Which of 9 crystals of space group P6_3/mmc that contain sulfur has a band gap of 1.815 eV within 0.100 eV is determined by PBEsol calculations in VASP, one candidate at a time. Earlier calculations provide the volumes per atom below for the candidates.

```
candidate  volume per atom (Å³)
Ti2CS                     12.10
CsLiS                     26.77
RbLiS                     24.38
NaS                       21.58
YTlS2                     25.00
KLiS2                     22.58
TaSnS2                    20.37
LiS                       15.81
KLiS                      22.22
```

Earlier results for crystals of space group P6_3/mmc that contain sulfur show that those with a larger volume per atom mostly have a larger band gap, which guides the choice. We start with RbLiS, which gives 2.430 eV. Too high, so we move to a smaller volume per atom: NaS, with 21.58 Å³, gives 1.227 eV. A straight line through the last two results puts the target at a volume per atom of about 22.95 Å³. Of those left, KLiS2 comes nearest (22.58 Å³) and gives 1.605 eV. No untried candidate has a volume per atom between 22.58 Å³ and 24.38 Å³, the interval that the results and the search rule give for a target of 1.815 eV. The search therefore stops here. The nearest value was 1.605 eV, for KLiS2.